Search for the pressure that gives Ta5MoC6 (C2/m) a target mean nearest-neighbour distance

The question is at which pressure the mean nearest-neighbour distance of Ta5MoC6 (C2/m) reaches 2.1759 Å, within 0.0020 Å. Calculations with LDA in SIESTA 5.4.2 answer it. Only the settings 0, 5, 10 and 20 GPa are available for runs.

The first setting is 0 GPa. It yields 2.1943 Å. Status: the value is too high. Known relation: pressure usually brings the atoms closer together. Next setting: 10 GPa. Result: 2.1759 Å. At 10 GPa the value is 2.1759 Å. This is close enough to 2.1759 Å. In total, two runs were made.